The aim here is to find the share of Ti replaced by Sb at which TiO2 (Pnma) has a lattice parameter c of 4.9892 Å, within 0.0008 Å. The calculations use SevenNet-0 in SevenNet 0.13.0. The available runs cover 0, 6.25, 12.5 and 25 %, and nothing in between or beyond.

At 25 %, the first result is 5.0005 Å. An extreme setting was tried first. The value there is too high. Only one direction is left open. Setting 6.25 % is run next. It yields 4.9894 Å. That is within the tolerance, so the search stops here.